# Tuning the minimum direct gap of TiSi2C3 (P3m1) by biaxial strain in the (0001) plane

Target: a minimum direct gap of 0.98 eV for TiSi2C3 (P3m1), with a tolerance of 0.01 eV. The setting to vary is the biaxial strain in the (0001) plane, and the calculations use PBE in GPAW 26.7.0. These calculations start from structures that had already been relaxed with PBEsol. Only the settings -4.5, -3, -1.5 and 0 % are available, so the search is limited to these values.

We start at 0 % and get 1.20 eV. The value from the first run, made at the extreme setting, is too high. With only one direction left, we take -3 % next. The result is 1.03 eV.

The linear estimate from the last two runs puts the target near -3.9 %. We run at -4.5 %, the closest setting available, and get 0.97 eV. The value lies within the tolerance of the target, so no further runs are needed.